The question here is which of 8 films that contain cadmium reaches a band gap of 0.448 eV, give or take 0.060 eV. We calculated the band gap one candidate at a time, using PBE in VASP 6.6.1.

The table below lists the mean nearest-neighbour distance of each candidate, taken from earlier calculations.

```
candidate,crystal structure,film,mean nearest-neighbour distance (Å)
Cd3HgSe2S2(010),Cm,10.8 Å,2.566
SrCdSi3(100),I4mm,9.3 Å,2.645
Sc3Cd(0001),P6_3/mmc,15.6 Å,3.143
Cd2AsBr(11-20),P3m1,9.0 Å,2.631
ZnCdTeSe(11-20),P3m1,4.4 Å,2.509
Be2Cd2TeS3(11-20),P3m1,9.8 Å,2.287
CdPt2Sn(11-20),P-6m2,8.3 Å,2.709
MgZn2CdO4(010),Cm,6.8 Å,1.961
```

Earlier results for films that contain cadmium show that those with a larger mean nearest-neighbour distance mostly have a smaller band gap. We used this to guide which candidate to try.

First we calculated Cd2AsBr(11-20): 0.849 eV. Since this is too high, the next candidate should have a larger mean nearest-neighbour distance. We chose CdPt2Sn(11-20) (2.709 Å) and got 0.000 eV. The linear estimate from the last two results is a mean nearest-neighbour distance of about 2.668 Å. We chose SrCdSi3(100), the nearest of those left at 2.645 Å, and got 0.000 eV. We made three runs in total and did not find the crystal we were after. From what we have seen so far, and following the rule that guided the search, its mean nearest-neighbour distance should be somewhere between 2.631 Å and 2.645 Å. Unfortunately, no candidate we have not tried yet lies between those two values. The best we managed was 0.849 eV, for Cd2AsBr(11-20).